The aim is to find, among 12 crystals that contain sodium, a crystal whose minimum direct gap is 1.805 eV, to within 0.060 eV. Candidates are calculated one after the other using rSCAN in GPAW 26.7.0. The crystal structures were relaxed with PBEsol before these calculations.

Each candidate's mean atomic mass is already available, as listed here.

| candidate | structure | mean atomic mass (u) |
|---|---|---|
| NaYSe2 | R-3m | 67.5 |
| Na3BS3 | C2/c | 25.1 |
| NaBiSe2 | R3m | 97.5 |
| NaAgF2 | R-3m | 42.2 |
| Na2Be3S4 | P-6m2 | 22.4 |
| NaLiLu2O4 | I-4m2 | 55.5 |
| CsNaPb2I6 | P4/mmm | 133.2 |
| NaAgBr2 | R-3m | 72.7 |
| Na3CaBiSe4 | P-43m | 70.4 |
| NaSbN2 | R-3m | 43.2 |
| NaScSe2 | R-3m | 56.5 |
| CsNaPb2Br6 | P4/mmm | 105.0 |

For crystals that contain sodium, earlier results point to a simple pattern: the mean atomic mass and the minimum direct gap tend to move in opposite directions. A higher mean atomic mass mostly means a smaller minimum direct gap, and the choice follows from that. Starting with Na3CaBiSe4, the calculation gives 2.237 eV. Too high. Moving to a higher mean atomic mass, the next choice is NaBiSe2 (97.5 u), which yields 1.788 eV. This is the crystal that was being looked for, so the search ends here.